One candidate at a time, HSE06 calculations in VASP are used to find which of 10 single layers reaches an electron affinity of 4.811 eV, to within 0.050 eV. Prior to these calculations, all structures had been relaxed with PBE.

Earlier calculations give the band gap of all candidates. They are collected in the following table.

| candidate | band gap (eV) |
|---|---|
| MnBi2Se4 | 1.424 |
| Ta2NiS5 | 0.269 |
| Ge2Sb2S5 | 0.994 |
| MnBi2Te4 | 1.468 |
| Pt3Se2S4 | 2.330 |
| Bi3SbTe3Se3 | 0.907 |
| MnBi2S4 | 1.808 |
| Zr2SeS3 | 1.579 |
| PtPbSe4 | 0.491 |
| In4Te2SeS | 1.960 |

For single layers, a larger band gap has mostly been found together with a smaller electron affinity in earlier results. The next candidate was selected on this basis.

The search begins with PtPbSe4, which gives 5.426 eV. Above target, hence a candidate with a larger band gap: MnBi2Se4 (band gap 1.424 eV) gives 4.506 eV. By the linear estimate, the band gap should be about 1.115 eV. Nearest among the remaining crystals: Ge2Sb2S5, 0.994 eV, giving 4.796 eV. This matches the target within the tolerance, and the search ends with this crystal.